Finding the biaxial strain in the (0001) plane that gives Hf2Se3S (P-3m1) a chosen band gap

This section follows a search for the biaxial strain in the (0001) plane at which the band gap of Hf2Se3S (P-3m1) equals 0.513 eV within 0.030 eV, using PBE+D3(BJ) in GPAW 26.7.0. The calculations can only be run at the following settings: -2, 0, +1 and +2 %.

We start at 0 % and obtain 0.241 eV. That is too low, and a single run does not show which way to move, so a second run follows at +1 %. It gives 0.400 eV. A linear estimate based on the last two runs places the target at roughly +1.7 %. At +2 %, the closest setting we can use, the result is 0.500 eV. This result is close enough to the target of 0.513 eV, and the search stops after three runs.